Setting the volume per atom of CdHgSeS (R3m) by means of biaxial strain in the (0001) plane

The volume per atom of CdHgSeS (R3m) depends on the biaxial strain in the (0001) plane. The aim is a value of 26.70 Å³, within 0.07 Å³. The runs use PET-OMAD-S in UPET. Calculations are available only at -4.5, -3, -1.5 and 0 %.

Run 1 is at -3 % and gives 25.82 Å³.

A result that is too low calls for a change of setting. The change is chosen because stretching a crystal usually gives it more volume. -1.5 % is taken next. It yields 26.26 Å³.

A straight line through the last two runs reaches the target at about 0.0 %. The nearest available setting is 0 %. It gives 26.70 Å³.

This is within the tolerance. The search ends here.